Choosing the biaxial strain in the (010) plane for a desired volume per atom in Si (C2/m)

This section determines the biaxial strain in the (010) plane for which Si (C2/m) attains a volume per atom of 21.43 Å³, to within 0.06 Å³, using PET-MAD-S 1.6 calculations in UPET. The calculations are possible at the settings 0, +1.2, +2.4 and +3.6 % and at no others.

Starting at +3.6 %, the calculation returns 22.25 Å³.

So far the value is too high. Since stretching a crystal usually gives it more volume, the next setting should lie on the side that corrects this, and +1.2 % was chosen. It gave 21.43 Å³.

This result lies close enough to the target, so no further runs are needed.